At which pressure does the volume per atom of LiO (P6_3/mmc) come to 7.227 Å³, within a tolerance of 0.020 Å³? To answer this, a series of PET-MAD-S 1.6+D3(BJ) calculations was run in UPET 0.3.1. Calculations are available only at 0, 1.5, 3, 4.5 and 6 GPa, so the answer can be given only in terms of these settings.

Starting at 0 GPa, the first run returns 7.679 Å³. It is established that pressure lowers the volume per atom. As the value found up to this point is too high, the search continued at 3 GPa, where the calculation gave 7.430 Å³. Drawing a straight line through the two most recent runs places the target at roughly 5.4 GPa, so the next run is made at the nearest available setting, 6 GPa, and gives 7.218 Å³. This falls within the tolerance around the target of 7.227 Å³, so the search closes after three runs.